From 12 crystals of space group C2/c, a crystal is to be identified whose band gap is 4.68 eV, within 0.20 eV. The band gap is obtained one candidate at a time from HSE06 calculations in the unnamed code. Earlier calculations provide the mean nearest-neighbour distance for every candidate, as shown below.

```
candidate,mean nearest-neighbour distance (Å)
ScSbS2,2.572
AuSbTe,2.713
Sc2InN3,2.230
BaTiS4,2.319
BiO2,2.095
YTaO4,1.957
Sc2AlN3,2.125
CaO2,1.775
Ta2O5,1.887
Sc2GaN3,2.172
Ta2Se5,2.421
ScBiS2,2.606
```

The choice is guided by earlier results for crystals of space group C2/c: where the mean nearest-neighbour distance is larger, the band gap mostly takes a smaller value.

For CaO2, the first candidate, the calculation gives 5.48 eV. As the value exceeds the target, the next candidate should have a larger mean nearest-neighbour distance. This is Ta2O5, at 1.887 Å, which gives 4.73 eV. The result matches the target of 4.68 eV within the tolerance, so this crystal is the one looked for, found after two runs.